Determination of the pressure at which Hg2TeSe (R3m) attains a specified mean nearest-neighbour distance

At which pressure does the mean nearest-neighbour distance of Hg2TeSe (R3m) come to 2.6510 Å, to within 0.0050 Å? This is answered here by Stillinger-Weber calculations using LAMMPS 22 Jul 2025. Only the settings 0, 1.5, 3 and 6 GPa can be used for runs.

A first calculation is made at 0 GPa, with the result 2.6769 Å.

A value that is too high has been obtained up to this point. Given that pressure usually brings the atoms closer together, the next run is made at 1.5 GPa. The result is 2.6498 Å.

With this result inside the tolerance, the search is complete after two runs.